At what biaxial strain in the (100) plane is the density of Sr2ZnN2 (I4/mmm) equal to 4.93 g/cm³, within 0.01 g/cm³? We settle this with PBEsol calculations in VASP 6.6.1. Only the settings -2, -1, 0, +1 and +2 % can actually be computed here.

The first run, at 0 %, gives 4.79 g/cm³. We are too low at the moment. Recall that stretching a crystal usually lowers its density. Following that, we try -1 % next, which gives 4.86 g/cm³.

A linear estimate from the last two points puts the target near -2.0 %, so we run at -2 %, the closest setting, and get 4.93 g/cm³. That is within the tolerance, so the search ends here after three runs.